Calculations with PET-OMat-S, run in UPET 0.3.1, are used to find the share of Bi replaced by Sb at which AlWBi (I4mm) has a density of 10.562 g/cm³ to within 0.080 g/cm³. Runs can be performed only at 0, 25, 50, 75 and 100 %.

The search starts at 75 %, which gives 11.033 g/cm³.

The value is too high. With only one run the direction is unknown, so a second run follows at 100 %, giving 10.572 g/cm³. The result is close enough to the target, and no further runs are needed.